At which pressure does the mean nearest-neighbour distance of W3MoS8 (Imm2) reach 2.393 Å, to within 0.001 Å? Calculations with rev-vdW-DF2 in Quantum ESPRESSO 7.5 are used to find out. Calculations can be run only at the following settings: 0, 2, 4 and 8 GPa.

The search starts at 0 GPa. The result there is 2.415 Å. As things stand the result is too high. We know that pressure usually brings the atoms closer together, and this points towards 4 GPa. That setting gives 2.403 Å. The last two points, joined by a straight line, reach the target at about 7.3 GPa. The closest available setting, 8 GPa, gives 2.393 Å. The result falls within the tolerance, so no further runs are needed. In all, three runs were made.